### The biaxial strain in the (10-10) plane that gives MgZnO2 (R3m) a chosen strain normal to the plane

Runs with PET-MAD-S 1.6 in UPET 0.3.1 determine the biaxial strain in the (10-10) plane at which MgZnO2 (R3m) has a strain normal to the plane of 2.1 %, within 0.2 %. Only the settings -2, -1, +1 and +2 % are available for this search.

The initial setting is −1 %, and the result is 1.0 %. The value so far is too low. Since a crystal that is stretched in a plane usually gets thinner across it, the search moves to −2 %, which gives 2.0 %. This lies within the tolerance, so the search stops here.